Matching a set band gap for ZnTe (zinc blende) by varying the biaxial strain in the (001) plane

This entry records a search for the biaxial strain in the (001) plane that brings the band gap of ZnTe (zinc blende) to 1.290 eV, with a tolerance of 0.002 eV. Each run uses PBEsol in GPAW. Calculations are available only at -1, -0.5, 0, +0.5 and +1 %.

The search begins at 0 %, which gives 1.279 eV.

The result falls short of the target, and a second point is needed to see which way to go. At +0.5 % the value is 1.231 eV.

This moved away from the target. A run on the other side, at -1 %, gives 1.291 eV.

The result is within the tolerance, and no further runs are needed.

By interpolation, a value of exactly 1.290 eV corresponds to about -0.917 %.